For Ni2Ge (P6_3/mmc), which pressure brings the change in volume per atom to -1.5 %, within 0.1 %? We calculate it with r2SCAN, using VASP. The available runs are at 1.5, 3, 4.5 and 6 GPa only.

The first calculation is at 4.5 GPa, and it gives -2.2 %. This is below the target, and one run is not enough to know which way to move. At 6 GPa the result is -2.8 %. Fit a straight line to the last two results and the target lands at roughly 2.7 GPa. At 3 GPa, the nearest setting, we get -1.5 %. That is within the tolerance, so the search stops here.

The table below lists every run described above, in the order they were made.

<table>
<tr><th>pressure (GPa)</th><th>change in volume (%)</th></tr>
<tr><td>4.5</td><td>-2.2</td></tr>
<tr><td>6</td><td>-2.8</td></tr>
<tr><td>3</td><td>-1.5</td></tr>
</table>